## Finding the biaxial strain in the (001) plane that gives MgAl3 (Cmmm) the wanted in-plane stress

The question is at which biaxial strain in the (001) plane the in-plane stress of MgAl3 (Cmmm) reaches −2.222 GPa, within 0.300 GPa. I answered it with PBEsol calculations in VASP. Only -3, -1.5, +1.5 and +3 % are available as settings for the runs, so intermediate values can't be checked directly.

I started at +1.5 % and got 1.429 GPa.

As the value is too high and more stretching needs more tensile stress, the search shifts to −1.5 %. That run gave −2.034 GPa.

That sits within the tolerance of the target, so no further runs are needed. Total: two runs.